**Finding the biaxial strain in the (001) plane that gives ZrHf2TiO8 (P2) a chosen minimum direct gap**

We look for the biaxial strain in the (001) plane that gives ZrHf2TiO8 (P2) a minimum direct gap of 3.154 eV, within 0.020 eV, using PBEsol calculations in VASP 6.6.1. The available runs cover -2, -1, 0, +1 and +2 % and nothing in between.

The search opens at 0 %, where the result is 3.021 eV. The result lies below the target, and one run cannot tell whether to raise or lower the setting. A second run at -2 % probes this and gives 3.284 eV. Treating the change between the last two runs as linear, we expect the target near -1.0 %. The run at -1 %, the nearest available, gives 3.149 eV. With the target reached within the tolerance, no further runs are needed. In total the search took three runs.

For reference, the runs appear below in the sequence in which they were made.

| strain (%) | minimum direct gap (eV) |
|---|---|
| 0 | 3.021 |
| -2 | 3.284 |
| -1 | 3.149 |